**Selection by formation energy from crystals that contain lutetium**

I ask which of 14 crystals that contain lutetium has a formation energy of -0.412 eV/atom, within 0.100 eV/atom, and calculate the formation energy for one candidate at a time with PBE in the unnamed code.

Earlier calculations give the following values of volume per atom for the candidates.

| candidate | volume per atom (Å³) |
|---|---|
| LuYAl2O6 (P4/mmm) | 10.2 |
| LuSc2AlO6 (R3) | 11.6 |
| La2Lu2Y2O9 (P3m1) | 14.5 |
| GdLuIn2 (Heusler) | 26.5 |
| LuAl2GaO6 (R3) | 10.2 |
| LuAl3O6 (R3) | 9.8 |
| La2LuScO6 (P3m1) | 14.5 |
| Lu3Sc5S (P-62m) | 24.1 |
| LaLuSc2Al4O12 (C2/m) | 11.6 |
| Lu3Sc5Te (P-62m) | 26.0 |
| LuYAl6O12 (P1) | 11.2 |
| Lu4NbInO10 (Cc) | 15.7 |
| LuMn6Sn6 (P6/mmm) | 17.6 |
| LuSc3S4 (Pm-3m) | 18.3 |

Among crystals that contain lutetium, a larger volume per atom has mostly gone with a higher formation energy in earlier results. I let this guide which candidate to try.

1. A first calculation, for Lu4NbInO10, gives a formation energy of -2.940 eV/atom.
2. To bring the value up I take GdLuIn2, whose volume per atom of 26.5 Å³ is larger. It yields -0.436 eV/atom.

This is the crystal I was looking for.